Adjustment of biaxial strain in the (110) plane to reach the required mean nearest-neighbour distance of Ba2TiSnO6 (P4/mmm)

Calculations with r2SCAN in VASP were run to find the biaxial strain in the (110) plane that brought the mean nearest-neighbour distance of Ba2TiSnO6 (P4/mmm) to 2.188 Å within 0.002 Å. Runs were restricted to -2, -1, 0, +1 and +2 %.

The starting point was 0 %. The result was 2.176 Å.
It was known that stretching a crystal usually moves its atoms apart. As the current value was too low, the search moved to +1 %, which gave 2.183 Å.
A straight line through the last two runs reached the target at about +1.7 %. The nearest available setting was +2 %, which gave 2.188 Å.
The result met the target of 2.188 Å within the tolerance, so no further runs were made.